Using PBE in VASP 6.6.1, we look for the biaxial strain in the (010) plane that brings the band gap of LaLuAl2O6 (Pmma) to 3.90 eV, within 0.02 eV. What we have to work with is a fixed set of settings, namely -3.6, -2.4, -1.2 and 0 %.

Beginning at 0 %, the result is 4.25 eV. The first run lay at the limit of the available settings, and its value is too high. Of the settings left, −2.4 % is taken next. The result is 4.07 eV. From the last two runs, a straight line suggests about −4.7 %. So −3.6 % is next, being the nearest we have, and it comes out at 3.91 eV. That result is within the tolerance, and the search ends.

Putting it all in one place, the table shows the runs from above in the same order as they were carried out.

| strain (%) | band gap (eV) |
|---|---|
| 0 | 4.25 |
| −2.4 | 4.07 |
| −3.6 | 3.91 |